Which of the crystals that contain antimony has the effective electron mass I want?

The question now is which of 11 crystals that contain antimony has an effective electron mass of 0.16 mₑ, to within 0.02 mₑ. I calculate the effective electron mass with rSCAN in VASP 6.6.1, one candidate at a time. The crystal structures had been relaxed beforehand with a different method, PBEsol. Earlier calculations give me the band gap for each candidate, as follows.

```
candidate          band gap (eV)
Al2Ga3Sb5 (Imm2)            0.82
AlIn2Sb2P (I-4m2)           0.63
Sr2GaSbO6 (Fm-3m)           1.76
LiSbS2 (P-3m1)              1.28
TaSbO4 (Pmn2_1)             2.32
AlGa2Sb2P (I-4m2)           0.74
Cr2AlSbSe6 (R3)             0.78
Al3Ga4Sb7 (R3m)             0.74
Al8Sb4As3P (R3m)            0.83
AlGa2SbP2 (Cm)              1.05
Al8Sb4AsP3 (R3m)            0.71
```

For crystals that contain antimony, I know from earlier results that the effective electron mass mostly rises with the band gap. Where I need a larger effective electron mass, I pick a candidate whose band gap is larger. My first choice is Sr2GaSbO6, with a result of 0.22 mₑ. That is too high, so I turn to a crystal with a smaller band gap: LiSbS2, at 1.28 eV. It gives 0.31 mₑ. Contrary to what the rule of thumb suggests, LiSbS2 is further from the target than before. The band gap alone does not settle the matter, so I go on. Since the value lies above the target, I choose a crystal with a smaller band gap. This is AlGa2SbP2 (1.05 eV), which gives 0.26 mₑ. Since the value lies above the target, I choose a crystal with a smaller band gap. This is Al2Ga3Sb5 (0.82 eV), which gives 0.13 mₑ. Drawing a straight line through the two latest points, I expect the target at a band gap of about 0.87 eV. I take Al8Sb4As3P, at 0.83 eV, the nearest one left, and obtain 0.15 mₑ. This is near enough to 0.16 mₑ, and I take this crystal as the one sought.